We search for the pressure that brings the band gap of LiH (rock salt) to 2.623 eV ± 0.020 eV, using PBE in Elk. The calculations start from structures that had already been relaxed with PBEsol. Only 0, 5, 10 and 20 GPa can be used as settings for the runs.

At 10 GPa, the first calculation yields 2.804 eV.

The value is above the target. To see the direction of change, the next run is at 20 GPa, which gives 2.635 eV. This is within the tolerance, so the search ends after two runs.